At which biaxial strain in the (0001) plane does HfTi4Se10 (P-3m1) reach a mean nearest-neighbour distance of 2.5455 Å, within 0.0010 Å? We answer that by running PBE+D3(BJ) calculations in GPAW. The runs are limited to -3.6, -2.4, -1.2 and 0 %, with nothing in between.

We start at 0 % and get 2.5687 Å.

We know that stretching a crystal usually moves its atoms apart. With the current value too high, the sensible next step is -2.4 %, and that gives 2.5529 Å.

If you draw a straight line through the last two points, it reaches the target near -3.5 %. So we go to -3.6 %, the closest available, and get 2.5458 Å.

So we're within the tolerance, and that ends the search.